Here we search among 14 crystals that contain aluminium for one with a shear modulus of 25 GPa, within 5 GPa. Each candidate is calculated in turn with PBEsol in VASP.

From earlier calculations, the formation energy of each candidate is already known, and the table below lists these values.

```
candidate    structure  formation energy (eV/atom)
BaAlGe          I4_1md                     −0.4438
AlGa2N3           P3m1                     −0.9185
Sc4Al3Ru         Im-3m                     −0.4976
LuAlN2          P4/mmm                     −1.4054
AlIn2SbAs2       I-4m2                     −0.1886
Al2Ga3SbAs4        R3m                     −0.2738
Al2SbP            Pmm2                     −0.2852
AlInB2N4           R3m                     −0.4864
Al3GaSbAs3        Amm2                     −0.2889
Al6SbAs5          P31m                     −0.3655
Y2ScAlO6         P-6m2                     −3.5017
NbAlCuPt         F-43m                     −0.4341
GaAlN2            R-3m                     −0.7779
Al4CoPtRu2      P4/mmm                     −0.7583
```

Previous results for crystals that contain aluminium point to a simple trend, in which those with a higher formation energy mostly have a lower shear modulus. The choice of candidates follows this trend.

Our first choice is LuAlN2. Its shear modulus is 166 GPa. The value is too high. AlIn2SbAs2 has a higher formation energy, namely −0.1886 eV/atom, so it comes next, giving 26 GPa. So this is the crystal in question, and no further candidates need to be checked.